We are looking for a crystal among 15 crystals that contain germanium whose bulk modulus is 124 GPa, give or take 9 GPa. Each candidate is calculated separately with rigid-ion Morse in LAMMPS. We start from the mean nearest-neighbour distance of each candidate, which earlier calculations provide. The table shows the values.

| candidate | structure | mean nearest-neighbour distance (Å) |
|---|---|---|
| GeSn3O8 | P2/m | 1.98 |
| Zr2GeSnO8 | P2/m | 1.99 |
| Ba4Si3GeO12 | P1 | 1.81 |
| BaCaGe2O6 | P4/mmm | 2.05 |
| Mg2GeSnO6 | Cm | 1.87 |
| SrCoGe2O6 | C2/c | 1.82 |
| SrCaGe2O6 | P4/mmm | 2.04 |
| ZrTiGe2O8 | Immm | 1.91 |
| Si2GeO6 | C2 | 1.61 |
| ZrMn2GeO6 | R3 | 1.97 |
| Mg3ZnGe2O8 | P-3m1 | 1.82 |
| SiGe2SnO8 | Pmmm | 1.87 |
| Zn4SiGeSn2O12 | R3 | 1.91 |
| Si6GeSnO16 | C2 | 1.61 |
| SiGeO4 | F-43m | 1.63 |

Earlier results for crystals that contain germanium show that those with a larger mean nearest-neighbour distance mostly have a higher bulk modulus. We use this to guide the choice.

Our first candidate, SrCoGe2O6, gives a bulk modulus of 85 GPa.

Too low. We pick Mg2GeSnO6, whose mean nearest-neighbour distance is larger at 1.87 Å, and obtain 125 GPa.

This is the one we were looking for, found after two runs.